Our task is to find, among 13 films with (110) faces, a crystal whose ionisation energy is 6.50 eV, within 0.05 eV. Each candidate is calculated in turn with WC, using GPAW 26.7.0. We did not relax the structures with the same method: that step had already been done with PBE.

Earlier calculations have already provided the band gap for all candidates. They are collected in the following table.

```
candidate,crystal structure,film,band gap (eV)
InSb(110),zinc blende,11.7 Å,0.473
SnS2(110),Fd-3m,7.9 Å,0.909
GaP(110),zinc blende,11.7 Å,1.181
SiO2(110),C222_1,13.2 Å,1.630
GaN(110),zinc blende,9.7 Å,1.505
GaAs(110),zinc blende,16.3 Å,0.710
ZnTe(110),zinc blende,13.1 Å,1.515
K2BrCl(110),P4/mmm,13.1 Å,4.601
CdSe(110),zinc blende,13.2 Å,1.065
BP(110),zinc blende,6.4 Å,0.628
InAs(110),zinc blende,4.4 Å,1.534
ZnSe2(110),Pa-3,6.7 Å,0.672
Ga3B2N5(110),–,"8 Å, B at the surface",1.013
```

A useful guide comes from earlier results for films with (110) faces. Those with a larger band gap mostly have a higher ionisation energy, so we pick candidates with this in mind.

The first candidate is SnS2(110), and its ionisation energy comes out as 6.02 eV. This is too low, so we turn to a crystal with a larger band gap: SiO2(110), whose band gap is 1.630 eV. It gives 6.53 eV. The result for SiO2(110), 6.53 eV, meets the target. Two runs were needed in all.